# Isotropic strain and the volume per atom of P (R-3m)

Calculations with PBEsol in the unnamed plane-wave code show at which isotropic strain the volume per atom of P (R-3m) comes to 14.08 Å³, within 0.10 Å³. We can compute results at -2.22, 0, +1.3 and +2.19 %, and at no other setting.

The first run, at 0 %, gives 15.01 Å³.

The value so far is too high. It is known that a stretched lattice has more volume per atom. The next run therefore used -2.22 % and gave 14.03 Å³.

This meets the target of 14.08 Å³ within the tolerance. The search ends after two runs.

The runs suggest, by interpolation, that 14.08 Å³ is reached exactly at about -2.107 %.